At which biaxial strain in the (001) plane does the band gap of B3AsN2 (I-4m2) reach 0.85 eV, within 0.03 eV? Calculations with WC in FLEUR MaX-R8.1 can answer this. A separate method, PBEsol, was used earlier to relax the crystal structures. Runs were possible at a fixed set of settings only. These were -1.6, -0.8, 0, +0.8 and +1.6 %.

The search begins at 0 %, with a result of 0.67 eV. This falls short of the target. A single run cannot show the trend, so we test -1.6 %. It gives 0.31 eV. Draw a straight line through the last two points. It reaches the target near +0.80 %. At +0.8 %, the nearest option, the result is 0.76 eV. A linear estimate puts the target at roughly +1.28 %. We try +1.6 %, the nearest setting, and get 0.86 eV. The value is within the tolerance. No further runs are needed.